# A target effective hole mass among crystals that contain indium

The goal is to find, among 10 crystals that contain indium, one with an effective hole mass of 3.12 mₑ to within 0.05 mₑ. We compute the effective hole mass candidate by candidate, using WC in FLEUR. For the structures, we used ones already relaxed with PBE, a separate method from the one used here. The table below lists the band gap of each candidate, known from earlier calculations.

```
candidate,band gap (eV)
GaInO3 (P6_3/mmc),1.2
Y2ScInN4 (R-3m),0.8
In2BrCl (P4/mmm),1.0
YInN2 (I4_1/amd),1.1
AlIn3O6 (R3),1.5
Al2GaInN4 (P3m1),1.0
AlGaInP3 (P3m1),0.9
Ga5InAs3P3 (P3m1),0.3
ScAlIn2N4 (P2/m),0.7
Y2ScInN4 (I4/mmm),0.4
```

We can lean on earlier results here. For crystals that contain indium, a larger band gap mostly comes with a larger effective hole mass. The search opens with ScAlIn2N4, with an effective hole mass of 0.46 mₑ. The result lies below the target. The next candidate therefore has a larger band gap, namely AlIn3O6 at 1.5 eV, and gives 3.12 mₑ. So the search is over, since this crystal is the one being looked for.